Search over biaxial strain in the (001) plane for Si3Ge5Sn2 (I-4m2): the mean nearest-neighbour distance should come to 2.4866 Å within 0.0030 Å. Calculations: rSCAN, VASP 6.6.1. Calculations can be done at -2.4, -1.2, 0, +1.2 and +2.4 % only.

First run at -2.4 %: 2.4449 Å. So far the result is too low. Because stretching a crystal usually moves its atoms apart, the search moves to -1.2 %. The result there is 2.4581 Å. A straight line through the last two runs reaches the target at about +1.4 %. Nearest available setting: +1.2 %, giving 2.4848 Å. This meets the target within the tolerance, and no further runs are needed.